Search among crystals that contain indium for a given formation energy

Task: among 8 crystals that contain indium, find one with a formation energy of -0.753 eV/atom ± 0.020 eV/atom. Candidates are calculated one by one with LDA in GPAW. The table below lists the volume per atom for each candidate, as obtained in earlier calculations.

```json
[
  {"candidate": "YAlIn2N4 (P2/m)", "volume per atom (Å³)": 11.71},
  {"candidate": "In4TeSe2S (Fmm2)", "volume per atom (Å³)": 25.74},
  {"candidate": "HfInAu2 (Heusler)", "volume per atom (Å³)": 18.27},
  {"candidate": "Li2InPd (F-43m)", "volume per atom (Å³)": 15.11},
  {"candidate": "Ti3Ga3In2 (P-6m2)", "volume per atom (Å³)": 17.05},
  {"candidate": "In4BiP3 (I-42m)", "volume per atom (Å³)": 27.14},
  {"candidate": "InAlSb2 (F-43m)", "volume per atom (Å³)": 30.65},
  {"candidate": "LuIn3 (Cu3Au type)", "volume per atom (Å³)": 22.09}
]
```

In earlier results for crystals that contain indium, the formation energy is mostly higher where the volume per atom is larger. This was taken as a guide for the search among crystals that contain indium.

First run, Li2InPd: formation energy -0.533 eV/atom.

Too high. Next is YAlIn2N4, whose volume per atom is smaller (11.71 Å³). Result: -0.762 eV/atom.

With this result the search ends, since this crystal is the one being looked for.